Target: a mean nearest-neighbour distance of 2.17 Å ± 0.02 Å, among 8 crystals that contain nitrogen. Each mean nearest-neighbour distance is calculated individually with LDA in SIESTA. The candidates and their known mean atomic masses are listed here.

```
candidate	structure	mean atomic mass (u)
Sc3Al2InN6	P3m1	32.31
Hf4CN	P2/c	123.33
TaMoN	P3m1	96.97
Sc2AlGaInN5	Imm2	37.15
In4AsN3	Amm2	72.03
BN	R3m	12.41
Al3P5N8	Pmm2	21.74
Sc2GaInN4	P2/m	41.31
```

Earlier results for crystals that contain nitrogen show that those with a higher mean atomic mass mostly have a larger mean nearest-neighbour distance. This guides the choice of the next candidate.

First, Sc2GaInN4 is calculated, giving a mean nearest-neighbour distance of 2.20 Å.

Above the target, so the search turns to a lower mean atomic mass. Sc3Al2InN6, at 32.31 u, yields 1.99 Å.

A straight line through the last two results puts the target at a mean atomic mass of about 40.02 u. Of the remaining candidates, Sc2AlGaInN5 comes nearest (37.15 u) and gives 2.12 Å.

Status: no hit. The results collected so far and the search rule narrow the mean atomic mass of the wanted crystal to between 37.15 u and 41.31 u. None of the candidates not yet run lies inside this window. The closest value was 2.20 Å, for Sc2GaInN4.